Searching among crystals that contain oxygen for a crystal with a set Young's modulus

Goal: one of 12 crystals that contain oxygen with a Young's modulus of 63.15 GPa, within 7.00 GPa. Candidates are calculated singly with PBE in the unnamed plane-wave code.

For each candidate, the volume per atom from earlier calculations is:

| candidate | volume per atom (Å³) |
|---|---|
| Ba2ZrSnO6 (P4/mmm) | 14.833 |
| LaScAl2O6 (P2_1/c) | 12.323 |
| NaCuO2 (C2/m) | 12.205 |
| Hf2N2O (Imm2) | 20.478 |
| ZrHfSiGeO8 (I-4) | 10.365 |
| MnCO3 (R-3c) | 10.508 |
| Si2GeSnO8 (Cmmm) | 9.530 |
| LuYAl2O6 (P-3m1) | 11.807 |
| Li2Ag2SO (Immm) | 17.677 |
| Ba2TiPbO6 (P4mm) | 14.919 |
| MgZnSnO4 (Imma) | 11.824 |
| ZnHgO2 (P3m1) | 14.933 |

For crystals that contain oxygen, earlier results link a larger volume per atom to a lower value of Young's modulus in most cases. I pick candidates with this in mind.

For Li2Ag2SO, the first candidate, the Young's modulus comes out as 26.41 GPa. Below the target. A crystal with a smaller volume per atom comes next, ZnHgO2 with 14.933 Å³, giving 56.93 GPa. That matches the target of 63.15 GPa within the tolerance, and I stop after two runs.